The question is at which biaxial strain in the (0001) plane the mean nearest-neighbour distance of Ge4SnC3 (P3m1) reaches 1.9971 Å, within 0.0006 Å. Calculations with PET-OMat-S in UPET are used to answer it. Calculations are available only at 0, +0.5, +1 and +1.5 %.

Starting at +1 %, the calculation returns 1.9984 Å.

Because stretching a crystal usually moves its atoms apart, the search can respond to a value that is too high in a definite way. It continues with +0.5 %. That run gives 1.9956 Å. The settings +0.5 % and +1 % are neighbours, and their results enclose the target of 1.9971 Å. Both fall outside the tolerance. Of the two, +1 % is closer, with 1.9984 Å. The target would be reached at about +0.77 % on a straight line between them.